**Matching a required minimum direct gap among crystals of two elements**

The task is to find, among 11 crystals of two elements, one with a minimum direct gap of 4.754 eV within 0.200 eV. Candidates are calculated one by one with PBEsol+D3 in GPAW. Earlier calculations give the volume per atom of each candidate:

| candidate | volume per atom (Å³) |
|---|---|
| ZnTe (wurtzite) | 26.991 |
| Li3Bi (P6_3/mmc) | 19.843 |
| InSe (C2/m) | 24.887 |
| ZnO (zinc blende) | 11.658 |
| GaN (zinc blende) | 11.703 |
| AlCl3 (C2/m) | 21.272 |
| InTe (P6_3/mmc) | 33.878 |
| SnSe2 (CdI2 type) | 24.541 |
| Bi2S3 (R-3m) | 24.498 |
| MgF2 (rutile) | 10.852 |
| MgO (rock salt) | 9.202 |

For crystals of two elements, earlier results link a larger volume per atom to a smaller minimum direct gap in most cases. The choice of the next candidate follows this trend. The search starts with SnSe2, which gives 0.741 eV. The result is too low. A crystal with a smaller volume per atom follows, ZnO at 11.658 Å³, and gives 0.604 eV. Against the rule of thumb, ZnO moved the result away from the target. The volume per atom alone does not decide the outcome. To raise the result, a crystal with a smaller volume per atom is taken: MgO (9.202 Å³). Its result is 4.816 eV. The result lies within the tolerance, so this crystal is the one sought. The search took three runs.